Here the question is at which shear strain ε_xz the band gap of GaN (wurtzite) comes to 2.05 eV (within 0.01 eV). Calculations with LDA in the unnamed plane-wave code provide the answer. Runs are available at 0, +0.33, +0.67, +1, +1.33, +1.67 and +2 % and at no other settings.

A first run at 0 % returns 2.13 eV.

Because the first run was already at a limit of the range and came out too high, the remaining choices all fall on one side. +1 % was next in line and produced 2.09 eV.

From a straight line through the last pair of results, the target should be reached near +2.00 %. The nearest setting available to us is +2 %, and it yields 2.02 eV.

A straight line through the last two runs reaches the target at about +1.57 %. The nearest available setting is +1.67 %, which gives 2.05 eV.

The result falls within the tolerance, so this setting is the one we keep.